**Biaxial strain in the (110) plane at which Sr2NbFeO6 (P4/mmm) attains the wanted density**

At which biaxial strain in the (110) plane does the density of Sr2NbFeO6 (P4/mmm) come to 5.40 g/cm³, within 0.02 g/cm³? This is answered by r2SCAN calculations carried out in VASP. Runs are restricted to 0, +1.5, +3 and +4.5 %, and no other settings can be used.

At 0 %, a value of 5.51 g/cm³ is obtained. It is known that stretching a crystal usually lowers its density. With the current value too high, +1.5 % was therefore chosen next, and 5.40 g/cm³ was obtained. Since the target is reached within the tolerance, the search is complete.